## In-plane stress of Ti4CN3 (Cmmm) as a function of biaxial strain in the (001) plane

The biaxial strain in the (001) plane is sought at which Ti4CN3 (Cmmm) has an in-plane stress of -8.57 GPa, with a tolerance of 0.80 GPa. Calculations with GFN1-xTB in tblite decide the question. Calculations are available only at the following settings: -2, -1, +1 and +2 %.

The search begins at -1 %, where the value obtained is -4.29 GPa. The setting -2 % is chosen next, since the value so far is too high and more stretching needs more tensile stress. The calculation at -2 % gives -8.76 GPa.

The deviation from -8.57 GPa is within the tolerance. The search is complete after two runs. Exact -8.57 GPa: about -1.96 %, by interpolation between runs.